Finding a crystal with a specified formation energy among crystals that contain bismuth

This search looks for a formation energy of -0.1846 eV/atom, within 0.0300 eV/atom, among 14 crystals that contain bismuth. Each candidate is calculated in turn with rev-vdW-DF2 in VASP. The mean atomic mass is already known for every candidate, as listed below.

| candidate | mean atomic mass (u) |
|---|---|
| Ga2BiCl (P-6m2) | 96 |
| BiSBr (Pmmn) | 107 |
| GeSnBi4Te8 (Cm) | 146 |
| GeBi2Se4 (R3m) | 115 |
| Bi2Sb2O3 (R-3m) | 101 |
| Bi6Te3SeS5 (Cm) | 125 |
| Bi4Te3SeS2 (Cm) | 136 |
| In2GeBi2Se7 (P-3m1) | 106 |
| BiSbTe2S (Cm) | 124 |
| Cd2Bi2Se5 (P-3m1) | 115 |
| Cd3Bi2S2Cl8 (C2/m) | 74 |
| SiBiI (P3m1) | 121 |
| CdSnBiSb (Pmm2) | 140 |
| BiSb3Te3Se3 (Cm) | 119 |

The choice of candidates follows a trend in earlier results for crystals that contain bismuth. There, a higher mean atomic mass mostly comes with a higher formation energy. We start with Ga2BiCl, which gives -0.2588 eV/atom. This falls short of the target. The next candidate has a higher mean atomic mass. We choose Bi2Sb2O3, with 101 u, which yields -0.7523 eV/atom. Against the rule of thumb, Bi2Sb2O3 increases the distance to the target. The mean atomic mass is thus not all that counts. Since the value is below the target, we try Bi4Te3SeS2, with a higher mean atomic mass of 136 u. This gives -0.3505 eV/atom. The result is too low. We therefore pick a crystal with a higher mean atomic mass: GeSnBi4Te8, at 146 u. It gives -0.2055 eV/atom. This crystal is therefore the one sought, and the search ends.